# Screening of crystals that contain chlorine for a target maximum zone-centre phonon frequency without LO shift

Question: which of 10 crystals that contain chlorine has a maximum zone-centre phonon frequency without LO shift of 397.08 cm⁻¹, within 20.00 cm⁻¹? The maximum zone-centre phonon frequency without LO shift is calculated with PBE+D3(BJ) in VASP, one candidate at a time. Earlier calculations give the following values of the mean nearest-neighbour distance for the candidates.

| candidate | structure | mean nearest-neighbour distance (Å) |
|---|---|---|
| LiAlNCl | R3m | 2.131 |
| HgICl | P-4m2 | 2.691 |
| Ag4I3Cl | P3m1 | 2.782 |
| TiCdCl2O2 | Pmm2 | 2.162 |
| ZnPbNCl | P3m1 | 2.126 |
| ZrNCl | Pmmn | 2.296 |
| Bi2Te2ICl | P3m1 | 3.053 |
| Ca2H2BrCl | P4mm | 2.504 |
| CdCl2 | CdI2 type | 2.655 |
| Al2PBrCl2 | P2/m | 2.262 |

Earlier results for crystals that contain chlorine show that those with a larger mean nearest-neighbour distance mostly have a lower maximum zone-centre phonon frequency without LO shift. This guides the choice of candidates.

1. HgICl is taken first. Result: 209.86 cm⁻¹.
2. Since the result falls short of the target, the search turns to Ca2H2BrCl, whose mean nearest-neighbour distance is smaller, at 2.504 Å. Its result is 1029.70 cm⁻¹.
3. Linear estimate from the last two points: target at a mean nearest-neighbour distance of about 2.648 Å. Closest remaining candidate: CdCl2, at 2.655 Å. Result: 224.60 cm⁻¹.

The closest result was that of CdCl2, 224.60 cm⁻¹. By the computed values and the search rule, the wanted mean nearest-neighbour distance lies between 2.504 Å and 2.655 Å. The list of untried candidates contains none in this range, and the search ends here without a match.